For GeSb2Te2Se2 (Imm2), the goal is a lattice parameter b of 5.865 Å within 0.003 Å, and the pressure that gives it is sought through PBEsol calculations in VASP. Only the settings 0, 0.5, 1 and 2 GPa were available for the runs.

Starting at 0 GPa, the calculation gives 5.884 Å.

The value so far is too high. Since pressure usually shortens the lattice parameters, the next setting is 0.5 GPa, which gives 5.866 Å.

Here the target of 5.865 Å is met within the tolerance, after two runs in total.